We determine the biaxial strain in the (001) plane for which the mean nearest-neighbour distance of Sn6SeS5 (Amm2) comes to 2.6467 Å, within 0.0010 Å, by a sequence of calculations with rev-vdW-DF2 in VASP 6.6.1. At settings other than -3, -2, -1 and 0 %, no runs could be done.

The search begins at −3 %, where the result is 2.6547 Å. Since the search began at an end of the range and the result there is too high, only one side of the range is left to examine. The calculation at −1 % gives 2.6376 Å. By a linear estimate based on the last two runs, the target lies at about −2.1 %. The next run is therefore at −2 %, with the result 2.6461 Å. With this value the tolerance is met, and the search is complete.